The problem is to find which of 16 crystals that contain cadmium has a band gap of 2.32 eV, within 0.10 eV. The band gap is calculated with mBJ in VASP, for one candidate at a time. All structures entered the calculations in the form obtained from an earlier relaxation with r2SCAN. The known values of the mean atomic mass for the candidates are given in the following table.

```
candidate   structure  mean atomic mass (u)
Cd2SiGeO6      P2_1/c                 42.15
Mg2ZnCd3S6       P2/m                 53.63
Cd4SiSnO8        P2/m                 51.74
Zn3CdHgSe5       Imm2                 90.40
ZnCd4Se2S3        R3m                 76.91
BeCd3SeS3         R3m                 65.17
Zn2CdSe3       P6_3mc                 80.01
Cd5Te4S           R3m                110.45
MgCdB4H16        Cmm2                  8.91
MgCdSe2           R3m                 73.66
Cd4SiGeO8        P2/m                 48.45
CdZnS2          P-4m2                 60.48
CdZnS2           Ima2                 60.48
ZnCdSn2As4        I-4                 89.36
Zn3Cd2SeS4         Cm                 62.82
CdAg2GeSe4      I-42m                 89.58
```

Among crystals that contain cadmium, a higher mean atomic mass has mostly gone together with a smaller band gap in earlier results. We use this tendency to choose among the candidates. The search starts at Zn3CdHgSe5, whose calculated band gap is 1.72 eV. Since the value is too low, the next candidate should have a lower mean atomic mass. We choose Zn2CdSe3 (80.01 u), which gives 2.26 eV. The value is within the tolerance of the target, and this crystal is the one sought.